**Reaching a set effective hole mass in YInSi2O7 (C2) by changing the strain along [001] under uniaxial stress**

Target: an effective hole mass of 2.460 mₑ for YInSi2O7 (C2), with a tolerance of 0.010 mₑ. We vary the strain along [001] under uniaxial stress and calculate each case with PBE in GPAW 26.7.0. Only -3, -2, -1 and 0 % are possible settings for a run here.

We start at 0 % and get 2.566 mₑ. The first run used an end of the available range and gave a value above the target. Only settings on one side remain, so -2 % is run next. It gives 2.374 mₑ. Drawing a line through the last two points puts the target near -1.1 %. We take -1 %, the closest option, and get 2.465 mₑ. That is within the tolerance, so the search stops here.